Task: find the biaxial strain in the (110) plane that brings the density of Sr2ZrSnO6 (I4/m) to 5.58 g/cm³ (tolerance 0.02 g/cm³). Method: PBE, program: CP2K. Only the following settings are available for calculation: -2, -1, 0, +1 and +2 %.

Starting at +1 % gives 5.55 g/cm³. The current result is too low. It is known that stretching a crystal usually lowers its density. The search therefore moves to 0 %, which yields 5.63 g/cm³. Result: no setting is within the tolerance. The target 5.58 g/cm³ is bracketed by the neighbours 0 % and +1 %, but both miss it. Closest: +1 %, with 5.55 g/cm³. Linear estimate for the target: about +0.6 %.